Looking for the biaxial strain in the (0001) plane that gives TiSiC2 (R3m) a density of 3.55 g/cm³ (within 0.01 g/cm³). Using optB88-vdW in SIESTA. Settings are limited to -2, -1, 0, +1 and +2 %. Other values cannot be run.

First run at 0 %: 3.44 g/cm³. -2 % is next, because stretching a crystal usually lowers its density and the value so far is too low. It gives 3.55 g/cm³. That is within the tolerance. We stop here.